Screening of films that contain lead by electron affinity

Task: among 10 films that contain lead, find one with an electron affinity of 3.524 eV ± 0.060 eV. Candidates are calculated one by one with LDA in GPAW. The calculations used structures previously relaxed with rev-vdW-DF2.

The band gap of each candidate, taken from earlier calculations, is listed below.

\begin{tabular}{lrr}
\hline
candidate & film & band gap (eV) \\
\hline
Pb2Cl3F(001) & 9 Å, F at the surface & 3.69 \\
GePb2Se3(110) & 13 Å, Ge at the surface & 0.47 \\
PbCl2(001) & 9 Å, Cl at the surface & 3.22 \\
PbSnS2(110) & 8 Å, Sn at the surface & 1.08 \\
ZnPbS2(110) & 8 Å, Zn at the surface & 0.36 \\
Pb2BrCl3(001) & 9 Å, Br at the surface & 2.98 \\
GePbS2(110) & 8 Å, Ge at the surface & 0.76 \\
PbSe(110) & 13 Å, Pb at the surface & 0.77 \\
SnPb2Se3(110) & 13 Å, Sn at the surface & 0.70 \\
PbS(110) & 8 Å, Pb at the surface & 1.20 \\
\hline
\end{tabular}

Earlier results for films that contain lead show that those with a larger band gap mostly have a smaller electron affinity. This trend, which holds for films that contain lead, was used to guide the choice.

First run, PbSnS2(110): electron affinity 4.129 eV. Since the result is too high, PbS(110) follows, its band gap being larger at 1.20 eV. It gives 3.683 eV. Too high. Next is Pb2BrCl3(001), whose band gap is larger (2.98 eV). Result: 3.536 eV. With this result the search ends, since this crystal is the one being looked for.